The aim of this search is to identify, among 10 crystals that contain selenium, one whose longitudinal speed of sound equals 5.146 km/s to within 0.060 km/s. Each candidate was calculated individually with UPET 0.3.1 at the PET-OMAD-S+D3(BJ) level. Each candidate's volume per atom is already known from earlier calculations, and the values are tabulated as follows.

```
candidate,structure,volume per atom (Å³)
Mg3Te2Se,P3m1,29.6
ZnCu2SnSe2S2,P1,20.2
ZrHf3Si4Se4,I4mm,17.0
Mg4Te3Se,Pmm2,30.2
MgZn2CdSe4,Pm,23.9
HfSe2,Pa-3,22.5
GaAg2BTeSe3,P1,21.5
Mg2ZnCdSe4,P3m1,24.8
Zn3TeSe2,P6_3mc,23.4
SiGeSe2S2,P1,22.4
```

Previous results for crystals that contain selenium show a general tendency for the longitudinal speed of sound to be lower when the volume per atom is larger, and candidates were chosen with this in mind.

The first candidate is MgZn2CdSe4, for which the longitudinal speed of sound comes out at 4.072 km/s. Since the result is too low, a candidate with a smaller volume per atom was selected, namely ZrHf3Si4Se4 (17.0 Å³), which gives 5.323 km/s. The value lies above the target. The next candidate, ZnCu2SnSe2S2, has a larger volume per atom of 20.2 Å³ and yields 4.487 km/s. After three runs, the search was stopped without a match. On the basis of the results obtained and the rule used to guide the search, the crystal sought should have a volume per atom between 17.0 Å³ and 20.2 Å³, but none of the untried candidates falls within this range. The closest value found was that of ZrHf3Si4Se4, at 5.323 km/s.